# Finding the biaxial strain in the (001) plane that gives SrZrTiPbO6 (F-43m) a wanted band gap

At which biaxial strain in the (001) plane does the band gap of SrZrTiPbO6 (F-43m) reach 2.342 eV, within 0.010 eV? This is answered with PBE calculations in CP2K. The calculations are limited to 0, +1.2, +2.4 and +3.6 %, and no other settings are possible.

A first calculation at 0 % gives 2.415 eV. First run: extreme setting, value too high. Only the settings on one side remain, so +1.2 % comes next. Result: 2.337 eV. That is close enough to the target 2.342 eV, and the search ends after two runs. If the runs are interpolated, the value 2.342 eV is reached at roughly +1.12 %.